# Finding the biaxial strain in the (001) plane that gives Ti2SiGe (P2/m) the right minimum optical phonon frequency

The aim here is to find the biaxial strain in the (001) plane at which the minimum optical phonon frequency of Ti2SiGe (P2/m) reaches 84.6 cm⁻¹, within 2.0 cm⁻¹. Calculations with PBEsol in the unnamed plane-wave code provide the answer. Because runs can only be performed at -1.5, 0, +1.5 and +3 %, the question comes down to choosing among these settings.

Starting at 0 %, the calculation returns 101.0 cm⁻¹. Since the value is too high and the direction is not yet known, a second run is made at +3 %. It yields 69.1 cm⁻¹.

Fitting a straight line to the last two points puts the target near +1.5 %. At +1.5 %, the nearest setting available, the result is 85.7 cm⁻¹. That falls inside the tolerance, which brings the search to a close.